At what biaxial strain in the (0001) plane is the Fermi velocity of NbVSiC (R3m) equal to 3.402 ×10⁵ m/s, within 0.006 ×10⁵ m/s? We answer with PBE runs in CP2K. The available settings are limited to -1.5, -1, -0.5 and 0 %.

A first run at 0 % yields 3.477 ×10⁵ m/s. Result of the first run: too high, at the end of the range. Hence the search continues on the one remaining side, with -0.5 %, which gives 3.436 ×10⁵ m/s. A straight line through the last two runs reaches the target at about -0.91 %. The nearest available setting is -1 %, which gives 3.401 ×10⁵ m/s. This is within the tolerance, and the search stops here, after three runs.